Search among crystals that contain cadmium for a target mean nearest-neighbour distance

Target: a mean nearest-neighbour distance of 2.370 Å (within 0.020 Å) among 13 crystals that contain cadmium. Candidates are calculated one at a time with LDA using CP2K. Each candidate with its known mean atomic mass:

```
candidate     structure  mean atomic mass (u)
ZnCdSn4O10         Amm2                 50.79
Al2Cd2Se5         P-3m1                 74.85
Cd5Se4S             R3m                 91.00
Mg2CdH6           Fm-3m                 18.56
ZnCd5SeS5            P2                 72.23
Cd2SiGeAs4          I-4                 78.15
Cd4TeSe3             Cm                101.77
CdSiP2             P3m1                 50.61
MgZnCd2Te4           Pm                103.11
MgZn2CdSe2S2         Cm                 61.19
Cd3P2             Pn-3m                 79.84
Cd4TeSeS2          Pmm2                 90.04
ZnCdSeS            Amm2                 72.21
```

Within crystals that contain cadmium, earlier data link a higher mean atomic mass with a larger mean nearest-neighbour distance in most cases. This guides the choice, and the rule is not applied beyond crystals that contain cadmium. The search begins with ZnCdSn4O10, whose mean nearest-neighbour distance comes out at 2.008 Å. This is too low, so a crystal with a higher mean atomic mass is next: Cd4TeSeS2, with 90.04 u. It gives 2.573 Å. A straight line through the last two results puts the target at a mean atomic mass of about 75.94 u. Al2Cd2Se5 comes nearest among those left (74.85 u) and gives 2.478 Å. A linear estimate through the last two points gives a mean atomic mass of about 57.58 u, so MgZn2CdSe2S2, at 61.19 u, is next. It yields 2.379 Å. The value lies within the tolerance, so this crystal is the answer to the search.